Let me now determine at which share of Si replaced by Mo the volume per atom of SiC (zinc blende) equals 10.53 Å³ to within 0.10 Å³. I calculate it with PBE, running VASP 6.6.1. Keep in mind that the only settings I am able to compute are 0, 25, 50, 75 and 100 %.

Starting at 75 %, I find 12.34 Å³. That is too high, and a single run does not tell me which way to go, so I try 25 % next. This gives 11.41 Å³. Right direction, too small a step. Moving on to 0 %, I find 10.50 Å³. The result lies within the tolerance of the target, so I am done after three runs. Interpolated between the runs, the setting for exactly 10.53 Å³ comes to about 0.8 %.